Objective: find the biaxial strain in the (001) plane at which the in-plane stress of AlP (zinc blende) reaches 1.678 GPa within 0.200 GPa. Each run is a PBEsol calculation in Quantum ESPRESSO 7.5. Runs are available only at the following settings: -2, -1, +1 and +2 %.

The first run is made at +1 % and gives 1.222 GPa. Because more stretching needs more tensile stress, and the value obtained so far is too low, the search moves to +2 %. This run gives 2.372 GPa. No available setting meets the tolerance. The target of 1.678 GPa falls between the results for +1 % and +2 %, which are adjacent settings. Closest result: 1.222 GPa, with +1 %. A straight line between the two results gives the target at approximately +1.4 %.